The goal is to find the biaxial strain in the (001) plane at which the mean nearest-neighbour distance of Sc2AlInN4 (Pmmm) comes to 2.1618 Å, give or take 0.0020 Å. The tool for this is PBEsol, run in VASP 6.6.1. Runs were possible at a fixed set of values, namely -1.5, -0.75, 0, +0.75 and +1.5 %.

The first run, at -1.5 %, gives 2.1360 Å. The result is too low. Basic physics says that stretching a crystal usually moves its atoms apart. This makes -0.75 % the sensible next setting. It returns 2.1447 Å. A straight line through the last two runs reaches the target at about +0.72 %. The nearest available setting is +0.75 %, which gives 2.1617 Å. The value falls within the tolerance. With three runs, the search is complete.

The table below lists every run described above, in the order in which it was made.

| strain (%) | mean nearest-neighbour distance (Å) |
|---|---|
| -1.5 | 2.1360 |
| -0.75 | 2.1447 |
| 0.75 | 2.1617 |